Effect of strain along [100] under uniaxial stress on the volume per atom of Ba2ZnBiAs (Ima2)

Target: a volume per atom of 35.32 Å³ for Ba2ZnBiAs (Ima2), within 0.03 Å³. Setting varied: strain along [100] under uniaxial stress. Method: MACE-MPA-0 in MACE. For this question, the choice is limited to 0, +0.8, +1.6 and +2.4 %, since those are the only settings at which runs are possible.

Run 1 is at 0 % and yields 34.97 Å³. The current value is too low, and stretching a crystal usually gives it more volume. This points to +0.8 % as the next setting. The run gives 35.14 Å³. The last two runs suggest, by a straight line, a setting of about +1.65 %. At +1.6 %, the closest available, the result is 35.31 Å³. That result is close enough to the target, and the search ends.